TiWN2 (R-3m): finding the pressure that gives the wanted lattice parameter a

The question here is which pressure gives TiWN2 (R-3m) a lattice parameter a of 2.958 Å, within 0.002 Å. I calculated it with PBEsol in VASP 6.6.1. I have 0, 4, 8 and 16 GPa to choose from when setting up runs, and nothing in between.

The first run, at 0 GPa, gives 2.980 Å.

The result so far is too high. Since pressure usually shortens the lattice parameters, I moved to 8 GPa, which gives 2.958 Å. This lies within the tolerance, which ends the search after two runs.